The task was to find, by calculation with r2SCAN in VASP, the biaxial strain in the (001) plane at which CaCO3 (Pnma) has an effective electron mass of 1.276 mₑ within 0.005 mₑ. I should say that runs are possible at -1.6, -0.8, 0, +0.8 and +1.6 % and at nothing in between.

The first run, at 0 %, gave 1.316 mₑ. This is above the target, but a single run doesn't show which way to move. A second run at +1.6 % gave 1.372 mₑ. A straight line through the last two runs reaches the target at about −1.14 %. The nearest setting available is −0.8 %, which gave 1.288 mₑ. That step went the right way but not far enough, so the next run was at −1.6 %, further on. It gave 1.263 mₑ. −1.6 % and −0.8 % are neighbouring settings, and the target of 1.276 mₑ lies between their results, but neither comes within the tolerance. The closer of the two is −0.8 %, at 1.288 mₑ. A straight line between the two results would reach 1.276 mₑ at about −1.18 %.